Adjusting biaxial strain in the (001) plane to reach a target density for Bi2SeO2 (I4/mmm)

We sought the biaxial strain in the (001) plane at which the density of Bi2SeO2 (I4/mmm) reaches 9.84 g/cm³, within 0.02 g/cm³, using PBEsol calculations in VASP. Runs are available at -1.6, -0.8, 0, +0.8 and +1.6 % and at no other settings.

The initial setting of +1.6 % results in 9.45 g/cm³. The value obtained so far is too low. Since stretching a crystal usually lowers its density, the next run was made at +0.8 %, which gives 9.54 g/cm³. A straight line through the last two runs reaches the target at about −1.87 %. The nearest available setting is −1.6 %, which gives 9.83 g/cm³. As this falls within the tolerance, the search stops, having taken three runs in total.